**The in-plane stress of Y3BiSe2O4 (Amm2) as a function of biaxial strain in the (010) plane: work so far**

For Y3BiSe2O4 (Amm2), the task is to tune the biaxial strain in the (010) plane until the in-plane stress is 1.252 GPa, within 0.200 GPa. Each setting is calculated with PET-MAD-S 1.6 in UPET. The calculations can be done at -1, -0.5, +0.5 and +1 % and at no other settings.

At -0.5 %, the starting point, the result is -0.837 GPa. Our current value was too low. Physics helps here: more stretching needs more tensile stress. That fixes the side of the next setting, +0.5 %, and the run there gave 0.952 GPa. We are closer but not there yet, so we continued in the same direction to +1 %. It gives 1.794 GPa. The target of 1.252 GPa lies between the results for +0.5 % and +1 %, which are neighbouring settings, but neither result falls within the tolerance. The closest is +0.5 %, at 0.952 GPa. A straight line between the two results reaches the target at about +0.68 %.